This section searches 8 crystals of space group Pm-3 for one with a density of states near the Fermi level of 1.23 states/eV per atom. A deviation of 0.02 states/eV per atom is allowed. Each candidate is calculated separately with LDA in FLEUR MaX-R8.1. Before these calculations, all structures were relaxed with PBEsol. For all candidates, the mean atomic mass is already available. The following table lists it.

| candidate | mean atomic mass (u) |
|---|---|
| V6NiSi | 49.1 |
| AlPtMo6 | 99.7 |
| CoPtMo6 | 103.7 |
| CoNiMo6 | 86.7 |
| V6GaSi | 50.4 |
| CoRhMo6 | 92.2 |
| V6NiSn | 60.4 |
| CoAgMo6 | 92.8 |

The choice of candidate follows earlier results. For crystals of space group Pm-3, the density of states near the Fermi level mostly falls as the mean atomic mass rises. The first candidate is V6NiSn. Its density of states near the Fermi level comes out as 1.71 states/eV per atom. This is too high. The next choice is CoNiMo6, which has a higher mean atomic mass of 86.7 u. Its result is 1.29 states/eV per atom. Following a linear estimate, the target should lie at a mean atomic mass of about 90.5 u. No remaining crystal is closer to this than CoRhMo6, at 92.2 u. Its result is 1.30 states/eV per atom. The result for CoRhMo6 is further from the target than before. The rule of thumb predicted the opposite. So the mean atomic mass does not explain everything. The search continues from here. Since the value is too high, the search moves to a higher mean atomic mass. The next candidate is CoAgMo6, with 92.8 u. It gives 1.23 states/eV per atom. This crystal meets the target. No further candidates need to be checked.